Target: a lattice parameter a of 5.21 Å for SrZrAl2O6 (I-42m), within 0.01 Å. Setting: pressure. Method: rigid-ion Morse in LAMMPS 22 Jul 2025. Calculations are available only at 0, 2.5, 5 and 10 GPa.

We start at 5 GPa. This gives 5.18 Å.
The current result is too low. It is known that pressure usually shortens the lattice parameters. The search therefore moves to 0 GPa, which gives 5.24 Å.
The last two runs suggest, by a straight line, about 2.5 GPa. The closest setting we can use is 2.5 GPa. It yields 5.21 Å.
The tolerance is met, and the search ends here.